## Search over biaxial strain in the (001) plane for a target volume per atom of BaCaW2O8 (I-4)

I wanted to find the biaxial strain in the (001) plane at which BaCaW2O8 (I-4) had a volume per atom of 14.57 Å³, to within 0.01 Å³, and ran PBEsol calculations in GPAW to find it. The calculations could only be run at -1.5, -1, -0.5 and 0 %.

Starting at 0 %, I got 14.71 Å³.

The result so far was too high, and stretching a crystal usually gives it more volume. That pointed to -1 % as the next setting, which gave 14.57 Å³. Since that was close enough to 14.57 Å³, no further runs were needed.